At what strain along [111] under uniaxial stress does the volume per atom of KH (rock salt) come to 21.57 Å³, within 0.02 Å³? To answer this, we carried out PBE+D3(BJ) calculations with VASP. Only the settings -2, -1, 0, +1 and +2 % are accessible in these calculations.

The first run, at 0 %, gives 21.81 Å³. At this point the value is too high. It is known that stretching a crystal usually gives it more volume. Following this, we chose -1 %, which gives 21.69 Å³. A straight line through the last two runs reaches the target at about -2.0 %. The nearest available setting is -2 %, which gives 21.58 Å³. With this, the target of 21.57 Å³ is met within the tolerance, and the search is finished after three runs.